Matching a required minimum direct gap within a set of crystals that contain aluminium

The task is to find which of 9 crystals that contain aluminium has a minimum direct gap of 1.60 eV, within 0.07 eV. The minimum direct gap is calculated with revPBE in GPAW, one candidate at a time. Before these calculations were made, the structures were relaxed with PBE, a different method.

What we know in advance is the mean atomic mass of each candidate, shown in the table below.

| candidate | mean atomic mass (u) |
|---|---|
| Al4Sb3As (P-4m2) | 68.52 |
| Al2GaInN4 (P3m1) | 36.82 |
| Sr2TaAlO6 (P4/mmm) | 47.92 |
| YAlInN3 (P3m1) | 45.45 |
| AlCuO2 (R-3m) | 30.63 |
| AlInAs2 (R3m) | 72.91 |
| LaScAlBiO6 (R3) | 51.58 |
| GaAlN2 (I4_1/amd) | 31.18 |
| AlF3 (R-3c) | 20.99 |

Among crystals that contain aluminium, a higher mean atomic mass has mostly gone together with a smaller minimum direct gap in earlier results, and the search makes use of this.

Starting with AlCuO2, we find a minimum direct gap of 2.65 eV.

Since the value is too high, the next candidate is Al2GaInN4, with a higher mean atomic mass of 36.82 u. Its result is 1.04 eV.

Joining the last two results by a straight line, we expect the target at a mean atomic mass of about 34.67 u. Among those left, GaAlN2 (31.18 u) is nearest and gives 2.06 eV.

Taken as a whole, the search leads to a plain conclusion. According to both the results and the rule that steered the search, a crystal meeting the target of 1.60 eV would need a mean atomic mass between 31.18 u and 36.82 u. None of the remaining candidates has a mean atomic mass in that range, so no further run followed the three runs already made. Of the crystals computed, GaAlN2 came closest, with 2.06 eV.